# Finding the pressure at which SrCaSn2O6 (P4/mmm) reaches a target mean nearest-neighbour distance

The task is to tune the pressure for SrCaSn2O6 (P4/mmm) until its mean nearest-neighbour distance is 2.1705 Å, give or take 0.0010 Å. Each run is a PBEsol calculation in VASP 6.6.1. Only 0, 1.5, 3 and 6 GPa can be used as settings.

We start at 0 GPa. The result is 2.1839 Å. The current result is too high. We know that pressure usually brings the atoms closer together. So we move to 1.5 GPa. The result there is 2.1772 Å. From the last two runs, a linear estimate gives about 3.0 GPa. The closest setting we can use is 3 GPa. This gives 2.1708 Å. The result lies within the tolerance, so the search is over.